From 15 films that contain sulfur, a crystal with an ionisation energy of 6.17 eV, within 0.08 eV, was sought. Each candidate was calculated individually with PBEsol in VASP.

Values of the band gap from earlier calculations are given for all candidates in the table that follows.

<table>
<tr><th>candidate</th><th>crystal structure</th><th>film</th><th>band gap (eV)</th></tr>
<tr><td>Zn3SeS2(11-20)</td><td>R3m</td><td>7.7 Å</td><td>2.42</td></tr>
<tr><td>TaAgS3(001)</td><td>Pnma</td><td>18.4 Å</td><td>0.39</td></tr>
<tr><td>Zn2Cd2SeS3(11-20)</td><td>R3m</td><td>4.0 Å</td><td>2.28</td></tr>
<tr><td>NaS(11-20)</td><td>P6_3/mmc</td><td>6.7 Å</td><td>1.28</td></tr>
<tr><td>Li2Ga2Se3S(010)</td><td>Cm</td><td>9.8 Å</td><td>1.03</td></tr>
<tr><td>K2Na4S3(111)</td><td>–</td><td>11 Å, K at the surface</td><td>1.49</td></tr>
<tr><td>Ga2CS(11-20)</td><td>R3m</td><td>10.5 Å</td><td>0.96</td></tr>
<tr><td>Cd3Se2S(010)</td><td>Imm2</td><td>12.7 Å</td><td>1.23</td></tr>
<tr><td>Cd5TeSeS3(11-20)</td><td>R3m</td><td>8.5 Å</td><td>1.41</td></tr>
<tr><td>ZnAlPS(11-20)</td><td>R3m</td><td>5.7 Å</td><td>1.15</td></tr>
<tr><td>MgCd3Se2S2(010)</td><td>Cm</td><td>8.4 Å</td><td>1.84</td></tr>
<tr><td>ZnS(001)</td><td>P4_2/mnm</td><td>7.6 Å</td><td>2.63</td></tr>
<tr><td>BaSeS3(100)</td><td>P2_1/m</td><td>16.3 Å</td><td>1.09</td></tr>
<tr><td>Zn3BeSeS3(11-20)</td><td>P3m1</td><td>7.5 Å</td><td>2.71</td></tr>
<tr><td>ZnCd2SeS2(100)</td><td>I-4m2</td><td>6.1 Å</td><td>1.54</td></tr>
</table>

Earlier results for films that contain sulfur had shown a tendency for those with a larger band gap to have a higher ionisation energy as well, and the search made use of this. The initial candidate, K2Na4S3(111), gave an ionisation energy of 2.36 eV. Since the value fell short of the target, the next candidate had a larger band gap. This was ZnS(001) (2.63 eV), which gave 6.16 eV. This value agreed with the target of 6.17 eV within the tolerance, and the crystal was taken as the one sought.